The search described here concerns the pressure at which the volume per atom of Ba2TiPbO6 (P4/mmm) attains 13.822 Å³, allowing a deviation of 0.050 Å³. It relies on calculations with PBE, run in VASP. Calculations can be performed only at the following settings: 0, 2.5, 5 and 10 GPa.

The first run, at 0 GPa, gives 14.791 Å³. The result so far is too high. The relation that pressure lowers the volume per atom determines the side on which the search continues, and the calculation at 5 GPa yields 14.254 Å³. The last two runs, joined by a straight line, indicate the target at roughly 9.0 GPa. The closest setting that can be used is 10 GPa, where the result is 13.818 Å³. The target is thereby reached within the tolerance, and the search closes after three runs.